## Which strain along [0001] under uniaxial stress gives BaCO3 (R3m) the wanted minimum direct gap

This section looks for the strain along [0001] under uniaxial stress at which the minimum direct gap of BaCO3 (R3m) is 4.530 eV, within 0.009 eV. All runs use PBE in SIESTA. The accessible settings are limited to 0, +1.5, +3 and +4.5 %, and no intermediate values can be run.

Starting at 0 %, the result is 4.582 eV. With the first run at the end of the available range and its result too high, all remaining candidates lie on one side. +1.5 % is tried next and gives 4.525 eV.

Here the result falls within the tolerance, which concludes the search. By interpolation, the setting for exactly 4.530 eV is about +1.37 %.